Target mean nearest-neighbour distance for InAuCl4 (C2/m): scan of pressure

Calculations with PBE+D3(BJ) in SIESTA determine the pressure that brings the mean nearest-neighbour distance of InAuCl4 (C2/m) to 2.5624 Å within 0.0007 Å. Only the settings 0, 0.5, 1 and 2 GPa are available for runs.

At 0 GPa: 2.5774 Å. Current value: too high. Because pressure usually brings the atoms closer together, the search moves to 1 GPa and obtains 2.5698 Å. The last two runs, joined by a straight line, put the target near 1.97 GPa. At 2 GPa, the closest setting available: 2.5628 Å. That matches 2.5624 Å within tolerance, and the search stops here, after three runs.